### Finding a crystal with a chosen density of states near the Fermi level among crystals of space group P-6

This part records a search among 8 crystals of space group P-6 for a density of states near the Fermi level of 0.420 states/eV per atom, within 0.020 states/eV per atom. Each candidate was calculated on its own with TPSS in VASP 6.6.1. The structures used here had already been relaxed with PBEsol. For all candidates the mean atomic mass was known beforehand, as listed here.

```
candidate,mean atomic mass (u)
Ta2MoN3,83
TiTa2N3,75
Ta2CrN3,76
Pd6SiGe2,90
Pt6SiGe2,149
SmLuCl6,67
EuLuCl6,67
Ti3Co3Si2Ge,50
```

Among crystals of space group P-6, the earlier calculations mostly pair a higher mean atomic mass with a lower density of states near the Fermi level. I applied this rule only to crystals of space group P-6 when choosing the next candidate. I calculated EuLuCl6 first. The result was 0.828 states/eV per atom. Too high. I picked Pd6SiGe2 next, with a higher mean atomic mass of 90 u, and obtained 0.228 states/eV per atom. From a linear estimate through the last two results, the target lies near a mean atomic mass of 83 u. The closest remaining candidate is Ta2MoN3, at 83 u. It gave 0.410 states/eV per atom. With this result within the tolerance, the search is over after three runs, and this is the crystal I was after.